This section follows a search for the biaxial strain in the (001) plane that gives Si2GeO6 (C222) a density of 2.77 g/cm³, within 0.01 g/cm³, the density being calculated with rigid-ion Morse in LAMMPS. At our disposal are runs at the settings -2, -1, 0, +1 and +2 % and at no others, and it is within this set that the answer has to be found.

A first calculation at 0 % yields 2.79 g/cm³.

It is known that stretching a crystal usually lowers its density. With the current value too high, this fixes the side on which the search must continue, and the run with +1 % returned 2.77 g/cm³. This meets the target: at +1 % the result is 2.77 g/cm³, after two runs in all.